Which of 12 crystals that contain sulfur has a band gap of 3.29 eV, within 0.09 eV? We calculate the band gap one candidate at a time with rMGGAC in VASP 6.6.1. All calculations start from structures relaxed with HSE06. For every candidate, the mean atomic mass is known in advance. Here they are:

```
candidate     structure  mean atomic mass (u)
AgGaS2            I-42d                    60
MgS         zinc blende                    28
CsRbS            P4/nmm                    83
CdS         zinc blende                    72
MgCdS2            P-4m2                    50
RbLiS            P4/nmm                    41
RbKS             P4/nmm                    52
Mg5TeS4            I4/m                    38
Mg2CdS3              Cc                    43
GaCuS2             R-3m                    49
AlGaCu2S4           I-4                    44
Mg5TeSe2S2           Cm                    47
```

In earlier results for crystals that contain sulfur, the ones whose mean atomic mass is higher mostly have a band gap that is smaller, so the mean atomic mass is a useful guide here.

The first candidate is MgS, and its band gap comes out as 4.73 eV.

The value lies above the target, and MgCdS2, whose mean atomic mass of 50 u is higher, is tried next. The result is 3.23 eV.

With that, the crystal we were after is found, after two runs.